Calculations with PBEsol in Quantum ESPRESSO are used to determine the pressure at which ZrTiGe2 (Pmmn) attains a volume per atom of 17.195 Å³, to within 0.050 Å³. It should be kept in mind that the available settings are restricted to 0, 3, 6 and 9 GPa, and no calculation can be performed between or beyond them.

At 3 GPa, the starting point, the result is 16.785 Å³. It is known that pressure lowers the volume per atom. With the current value too low, this fixes the side on which the search must continue, and the run with 0 GPa returned 17.191 Å³. With this value inside the tolerance, the search comes to an end.